The pressure is varied until the maximum atomic spin moment of Al2CoCu (P4/mmm), calculated with PBE in Quantum ESPRESSO 7.5, lies within 0.01 μB of 0.36 μB. The choice is limited to 0, 2, 4 and 8 GPa, since runs are possible only there.

At 0 GPa, the first run gives 0.51 μB. At the first setting, which lies at one end of those available, the value is too high. It follows that the next candidate is 4 GPa. This run gives 0.45 μB. A straight line through the last two runs reaches the target at about 10.0 GPa. The nearest available setting, 8 GPa, gives 0.36 μB. The search therefore ends, since the result is within the tolerance.

The following table gives every run in the sequence in which it was carried out.

```json
[
  {"pressure (GPa)": 0, "max. spin moment of an atom (μB)": 0.51},
  {"pressure (GPa)": 4, "max. spin moment of an atom (μB)": 0.45},
  {"pressure (GPa)": 8, "max. spin moment of an atom (μB)": 0.36}
]
```